Finding a suitable band gap among crystals of space group R32 that contain oxygen

Here the question is which of 14 crystals of space group R32 that contain oxygen reaches a band gap of 3.708 eV, within 0.200 eV. The candidates are calculated with PBEsol in VASP, one at a time.

The table below lists the formation energy of each candidate, taken from earlier calculations.

| candidate | formation energy (eV/atom) |
|---|---|
| LaLuAl2O6 | -3.428 |
| BaZrAl2O6 | -2.993 |
| BaHfFe2O6 | -2.127 |
| AlBiO3 | -1.981 |
| LiAgBi2O6 | -0.945 |
| VFeO3 | -1.851 |
| AlIn3O6 | -1.989 |
| LaSc2SbO6 | -2.953 |
| KBe2BBr2O3 | -2.298 |
| LiAgOs2O6 | -0.989 |
| CdSiO3 | -1.924 |
| YScAl2O6 | -3.363 |
| MgSnO3 | -2.190 |
| CoSnO3 | -1.247 |

Among crystals of space group R32 that contain oxygen, earlier results show a general pattern: where the formation energy is higher, the band gap is mostly smaller. This helps guide the search.

Our first choice is BaHfFe2O6, and its band gap turns out to be 0.000 eV. Below the target: a lower formation energy is needed, and LaLuAl2O6, at -3.428 eV/atom, gives 4.915 eV. Joining the last two results with a straight line points to a formation energy near -3.109 eV/atom. The closest remaining candidate is BaZrAl2O6, at -2.993 eV/atom, which yields 3.053 eV. That is too low, so the next candidate should have a lower formation energy: YScAl2O6, at -3.363 eV/atom. It gives 4.060 eV. After four runs, it is worth taking stock. The rule behind the search, together with the values computed so far, places the wanted formation energy between -3.363 eV/atom and -2.993 eV/atom. None of the candidates left to try has a value in that interval, so the search stops at this point. Of the crystals computed, YScAl2O6 came closest, at 4.060 eV.